Question: which of 15 crystals that contain nickel has a density of states near the Fermi level of 0.365 states/eV per atom, within 0.040 states/eV per atom? Density of states near the Fermi level was calculated one candidate at a time with r2SCAN in Quantum ESPRESSO 7.5. The input structures are PBEsol-relaxed.

The mean atomic mass of each candidate is already known:

```
candidate       structure  mean atomic mass (u)
MnCoNi2              Pmmm                  57.8
Ni2Pd               P-6m2                  74.6
Al3NiN              Pm-3m                  30.7
MnNi2Si           Heusler                  50.1
MnFeNi6            P4/mmm                  57.9
CoNiSi       half-Heusler                  48.6
NiPdSi       half-Heusler                  64.4
TiAl2Ni3            P-3m1                  46.3
FeNi2Pt              Pmm2                  92.1
AlNi            CsCl type                  42.8
NiSi2            fluorite                  38.3
Ni3Pt2RuSi3          Amm2                  83.5
FeNi3B2              Fmm2                  42.3
Mn3NiP             P4/mmm                  50.9
Fe3NiN              Pm-3m                  48.0
```

Among crystals that contain nickel, a higher mean atomic mass has mostly gone with a higher density of states near the Fermi level in earlier results, so the search uses that.

The first run, for NiPdSi, gives 0.538 states/eV per atom. The result is too high. MnCoNi2, whose mean atomic mass is 57.8 u and so lower, gives 0.512 states/eV per atom. Too high, so next a crystal with a lower mean atomic mass: Mn3NiP (50.9 u), which gives 0.514 states/eV per atom. Mn3NiP goes the wrong way relative to the trend. Mean atomic mass alone does not decide the outcome. Since the value is too high, a lower mean atomic mass is needed. TiAl2Ni3, with 46.3 u, gives 0.340 states/eV per atom. This crystal meets the target within the tolerance. Total: four runs.